**Selecting from crystals of space group C2/c by band gap**

We search 12 crystals of space group C2/c for one with a band gap of 0.899 eV to within 0.100 eV, running PBE+D3(BJ) calculations in VASP 6.6.1 one candidate at a time.

Earlier calculations give the volume per atom of each candidate, listed below.

```json
[
  {"candidate": "Sb2Te3", "volume per atom (Å³)": 29.8},
  {"candidate": "Nb2O5", "volume per atom (Å³)": 12.1},
  {"candidate": "MgSiO3", "volume per atom (Å³)": 10.8},
  {"candidate": "PtSnSe4", "volume per atom (Å³)": 22.8},
  {"candidate": "TiBr4", "volume per atom (Å³)": 29.0},
  {"candidate": "BiAsN2F2", "volume per atom (Å³)": 15.6},
  {"candidate": "ZrTaSe4", "volume per atom (Å³)": 22.4},
  {"candidate": "Mg3Al2N4", "volume per atom (Å³)": 10.7},
  {"candidate": "HfTiS4", "volume per atom (Å³)": 19.8},
  {"candidate": "Li2TeO3", "volume per atom (Å³)": 12.9},
  {"candidate": "TaPtSe4", "volume per atom (Å³)": 21.4},
  {"candidate": "Bi2Se3", "volume per atom (Å³)": 27.7}
]
```

Among crystals of space group C2/c, a larger volume per atom has mostly gone with a smaller band gap in earlier results, which helps us decide what to try.

We start with BiAsN2F2, whose band gap comes out as 2.165 eV. We need to come down, so we try a larger volume per atom: TaPtSe4 at 21.4 Å³, which gives 0.000 eV. Drawing a straight line through the two latest results suggests a volume per atom of about 19.0 Å³. The closest remaining candidate is HfTiS4 (19.8 Å³), which gives 0.174 eV. After three runs, the search ends without a match. Judging by the results so far and the rule that guided the search, the crystal we want should have a volume per atom between 15.6 Å³ and 19.8 Å³, but none of the untried candidates falls in that range. The closest result came from HfTiS4, at 0.174 eV.